## Tuning the transverse strain of CuAuSn2 (Pmma) by strain along [010] under uniaxial stress

Problem: find the strain along [010] under uniaxial stress for which the transverse strain of CuAuSn2 (Pmma) equals −0.6 % within a tolerance of 0.1 %. Calculations use PBE in VASP. Consider only -3, -1.5, +1.5 and +3 %, since runs at any other setting are not possible here.

Start with −1.5 %. The result is 0.5 %. The current result is too high. It is known that a crystal that is stretched in one direction usually shrinks across it. The search therefore moves to +3 %, which gives −1.2 %. Drawing a straight line through the last two results puts the target near +1.4 %. The closest setting available is +1.5 %. It gives −0.6 %. The result is within the tolerance of the target value, so no further run is needed. The search took three runs.